# Selecting from crystals of space group P-4m2 that contain phosphorus by estimated Vickers hardness

Among 14 crystals of space group P-4m2 that contain phosphorus, one with an estimated Vickers hardness of 5.3 GPa is sought. The tolerance is 0.2 GPa. Candidates are calculated one after another with PET-OMAD-S in UPET 0.3.1.

The mean nearest-neighbour distance of each candidate is known from earlier calculations. The table lists these values.

| candidate | mean nearest-neighbour distance (Å) |
|---|---|
| Al3InP4 | 2.3932 |
| Al2PN | 2.0587 |
| Ga4SbP2N | 2.2687 |
| Al4AsP3 | 2.3837 |
| Al4SbP2N | 2.2546 |
| GaInAsP | 2.4679 |
| GaInP2 | 2.4172 |
| Al2AsP | 2.3991 |
| Ga3InB2P6 | 2.2074 |
| Ga2PN | 2.0965 |
| AlGa3P4 | 2.3575 |
| In4AsP3 | 2.5604 |
| Ga2AsP | 2.3879 |
| In2AsP | 2.5758 |

Among crystals of space group P-4m2 that contain phosphorus, a larger mean nearest-neighbour distance mostly goes with a lower estimated Vickers hardness. The search uses this to pick candidates.

The first candidate is In4AsP3. Its estimated Vickers hardness comes out as 4.5 GPa. The target is higher than this. A smaller mean nearest-neighbour distance is needed. GaInAsP, with 2.4679 Å, yields 4.9 GPa. By a straight line through the last two points, the target lies near a mean nearest-neighbour distance of 2.3754 Å. Of the candidates left, Al4AsP3 is closest, with 2.3837 Å. It yields 6.2 GPa. The straight line through the last two results points to a mean nearest-neighbour distance of about 2.4420 Å. The next candidate is GaInP2, at 2.4172 Å. Its value is 5.2 GPa. The result matches the target of 5.3 GPa within the tolerance. The search ends with this crystal.